Question: which of 12 films with (11-20) faces has an electron affinity of 3.2 eV, within 0.1 eV? The electron affinity is calculated with PBEsol in GPAW, one candidate at a time. All calculations use structures relaxed earlier with PBE.

Each candidate's band gap, as found in earlier calculations, is given in the table.

```
candidate,crystal structure,film,band gap (eV)
ScGaN2(11-20),P3m1,6.8 Å,1.96
TlBiSe2(11-20),R-3m,4.3 Å,1.59
CsKBr2(11-20),R-3m,9.9 Å,3.79
Be2Cd2TeS3(11-20),P3m1,5.9 Å,1.90
MgCdSe2(11-20),P3m1,4.3 Å,2.55
Si3Sn(11-20),R3m,"6.1 Å, H-capped",1.45
Si3C(11-20),R3m,3.4 Å,0.76
GaInBiAs(11-20),R3m,6.7 Å,0.24
Ga3AsP2(11-20),P3m1,7.9 Å,1.15
Al2GaSb3(11-20),P3m1,8.8 Å,0.76
CdSnTe3(11-20),R3m,4.4 Å,1.07
NaS(11-20),P6_3/mmc,11.3 Å,1.13
```

For films with (11-20) faces, a larger band gap has mostly gone with a smaller electron affinity in earlier results, and the choice follows this.

First candidate: ScGaN2(11-20), with 2.5 eV. The value falls short of the target, so the choice moves to a smaller band gap. CdSnTe3(11-20) (1.07 eV) gives 3.9 eV. By a straight line through the last two points, the target lies near a band gap of 1.51 eV. Si3Sn(11-20), with 1.45 eV, comes closest and gives 3.3 eV. This matches the target of 3.2 eV, so this crystal is the one sought. The search ends after three runs.